We set out to find which of 13 crystals that contain magnesium has an elastic constant C33 of 274 GPa, within 8 GPa, calculating the elastic constant C33 with PBEsol in the unnamed code for one candidate at a time.

As a starting point, the mean nearest-neighbour distance of each candidate, obtained in earlier calculations, is given in the table below.

```
candidate   structure  mean nearest-neighbour distance (Å)
Mg2Cd3S5        I-4m2                               2.4773
MgNbPt2        P4/mmm                               2.7764
SrMgF4         P4/mmm                               2.2709
CaMgZnO3         P3m1                               2.0005
Mg2TeSe         P-6m2                               2.8226
SrMg2InSn        I4mm                               2.9963
Mg2SiSnO6          R3                               1.8814
MgCdGeSnO6         R3                               1.9712
MgHfAl2O6          R3                               1.9078
MgHfF6            R-3                               1.9879
Mg3ZnGe2O8       R-3m                               1.8696
BaMgGa3         I-4m2                               2.8117
MgNiO3            R-3                               1.8869
```

Since earlier work on crystals that contain magnesium found that a larger mean nearest-neighbour distance usually accompanies a lower elastic constant C33, the candidates were chosen with this in mind. The search opened with MgNbPt2, which gave 246 GPa. The result was too low. We therefore chose a candidate with a smaller mean nearest-neighbour distance, Mg2Cd3S5 with 2.4773 Å, and obtained 70 GPa. With Mg2Cd3S5, the result moved away from the target instead of toward it, a reminder that the mean nearest-neighbour distance does not decide everything. The search continued. With the value below the target, we moved to Mg3ZnGe2O8, whose mean nearest-neighbour distance of 1.8696 Å is smaller, and found 313 GPa. Following a straight line through the previous two results, we looked for a mean nearest-neighbour distance near 1.9671 Å. The best match left was MgCdGeSnO6, with 1.9712 Å, and it gave 262 GPa. Drawing a straight line through the two most recent results points to a mean nearest-neighbour distance of roughly 1.9473 Å. Among the candidates left, MgHfAl2O6 lies closest, at 1.9078 Å, and its calculation returned 272 GPa. This is the crystal that was sought, so the search ended here after five runs.